At which thickness of a film with (10-11) faces does the mean nearest-neighbour distance of MoB2 (P6/mmm) reach 1.87 Å, within 0.01 Å? Calculations with PET-OMat-S in UPET should answer this. The available settings are 4.1, 6.1, 8.2 and 10.2 Å, and no others.

Run one is at 8.2 Å and yields 1.91 Å. The value is above the target. To see which way the setting acts, we try 10.2 Å and get 1.92 Å.

The result moved away from the target, so we go to the other side, at 4.1 Å, and get 1.87 Å. This meets the target, and we stop.